### Target minimum direct gap: a search among crystals that contain nitrogen

The aim is to find, among 12 crystals that contain nitrogen, one with a minimum direct gap of 1.831 eV within 0.080 eV. Candidates are calculated one by one using PBE+D2 in Quantum ESPRESSO 7.5. The crystal structures were relaxed beforehand with PBE+D3(BJ).

For all candidates, the mean atomic mass is available in advance:

| candidate | structure | mean atomic mass (u) |
|---|---|---|
| ZrNCl | Pmmn | 46.89 |
| GaAlN2 | P-6m2 | 31.18 |
| AlB3N4 | Imm2 | 14.43 |
| Ti2BrN2Cl | Pmm2 | 39.85 |
| ZrIN | Pmmn | 77.38 |
| AlBN2 | P-6m2 | 16.45 |
| MoGeN2F4 | Amm2 | 34.07 |
| AlB3N4 | P-6m2 | 14.43 |
| ZrNCl | R-3m | 46.89 |
| ZrTiI2N2 | Pmm2 | 70.15 |
| ZrBrN | Pmmn | 61.71 |
| AlBPN | P-6m2 | 20.69 |

The choice of candidate is guided by earlier results for crystals that contain nitrogen: in these, the mean atomic mass and minimum direct gap mostly move in opposite directions, so a higher mean atomic mass points to a smaller minimum direct gap.

First, AlBN2 is calculated, giving 2.358 eV. As the value exceeds the target, a crystal with a higher mean atomic mass is chosen next. This is GaAlN2, at 31.18 u, and the result is 1.929 eV. From the last two results, a linear estimate places the target at about 34.54 u in mean atomic mass. Among those left, MoGeN2F4 is nearest, with 34.07 u, and returns 2.699 eV. Against the rule of thumb, MoGeN2F4 takes the value further from the target. Clearly the mean atomic mass is not all that matters, and the search goes on. As the value exceeds the target, a crystal with a higher mean atomic mass is chosen next. This is ZrBrN, at 61.71 u, and the result is 1.811 eV. As this falls within the tolerance, the search ends with this crystal after four runs.